Ni7PtSi6Ge2 (Pm): mean nearest-neighbour distance controlled by biaxial strain in the (010) plane

We sought the biaxial strain in the (010) plane at which the mean nearest-neighbour distance of Ni7PtSi6Ge2 (Pm) reaches 2.2994 Å within 0.0010 Å, using PBEsol calculations in VASP 6.6.1. Calculations are available only at the following settings: -1.2, 0, +1.2 and +2.4 %.

The first setting, +2.4 %, gives a value of 2.3102 Å. Because stretching a crystal usually moves its atoms apart, a value that is too high indicates on which side the target lies. The next run was therefore made at 0 % and yielded 2.2969 Å. The results at 0 % and +2.4 % bracket the target. A run at the intermediate setting +1.2 % gives 2.3041 Å. Between the neighbouring settings 0 % and +1.2 %, the computed values enclose the target of 2.2994 Å, yet both lie outside the tolerance. The best available result is therefore that of 0 %, 2.2969 Å. On linear interpolation, the target would be reached at approximately +0.4 %.